The task is to find, among 11 crystals of two elements, one with a mean nearest-neighbour distance of 2.8233 Å, give or take 0.0400 Å. Each candidate is calculated in turn with revTPSS in VASP.

Before any calculation, the mean atomic mass of every candidate is at hand:

```
candidate	structure	mean atomic mass (u)
NbSi2	I4/mmm	50
CuSe	wurtzite	71
VRu	CsCl type	76
FeB	I4_1/amd	33
AuSn4	Ccce	134
SiSn	R-3m	73
NaSn3	Cu3Au type	95
MnBi	NiAs type	132
Ge7Sn5	C2	92
PbTe	rock salt	167
AlMo	Cmmm	61
```

The choice of candidates draws on a trend seen in crystals of two elements. There, a higher mean atomic mass mostly goes with a larger mean nearest-neighbour distance.

1. The first calculation is for PbTe. It yields 3.2446 Å.
2. This is above the target. A candidate with a lower mean atomic mass should help, and MnBi has one, at 132 u. Its result is 2.8337 Å.

The result falls within the tolerance. This is the crystal the search set out to find.